At what biaxial strain in the (0001) plane does the density of BaSr2MgGe2O8 (P-3m1) reach 5.44 g/cm³, to within 0.02 g/cm³? We answer this with calculations using PBE in the unnamed plane-wave code. Calculations can only be run at the following settings: -4.5, -3, -1.5 and 0 %.

Starting at -1.5 %, we obtain 5.16 g/cm³.

Our value is too low. It is known that stretching a crystal usually lowers its density, so the search continues with -4.5 %. This gives 5.43 g/cm³.

That is within the tolerance, so the search finishes after two runs.